Among 10 films with (100) faces, a crystal with an electron affinity of 1.803 eV (tolerance 0.090 eV) was sought. Each candidate was calculated in turn with PBEsol in GPAW 26.7.0. The crystal structures had been relaxed with LDA beforehand. Values of band gap for all candidates, taken from previous calculations, were as follows.

| candidate | crystal structure | film | band gap (eV) |
|---|---|---|---|
| Sc2SeS2(100) | I-4m2 | 7.6 Å | 0.438 |
| ZrTiO4(100) | I-4m2 | 5.8 Å | 2.505 |
| Si2GeC(100) | Pmn2_1 | 10.1 Å | 0.285 |
| TiO2(100) | C2/m | 17.3 Å | 2.741 |
| GaTlSe2(100) | I4/mcm | 15.6 Å | 0.421 |
| YBiTeO2(100) | I4mm | 3.9 Å | 1.747 |
| GaInSb2(100) | Pmn2_1 | 8.8 Å | 0.975 |
| GaCu2BSe4(100) | I-4 | 13.3 Å | 0.281 |
| Li2HfO3(100) | C2/m | 4.7 Å | 3.989 |
| PbClF(100) | P4/nmm | 10.0 Å | 3.367 |

Earlier results for films with (100) faces showed that those with a larger band gap mostly had a smaller electron affinity. This trend was used to choose the next candidate.

The initial candidate, GaTlSe2(100), yielded an electron affinity of 4.880 eV. The value was above the target. Li2HfO3(100) followed, with a larger band gap of 3.989 eV, and yielded 1.852 eV. The requirement was met, and no further crystals were examined.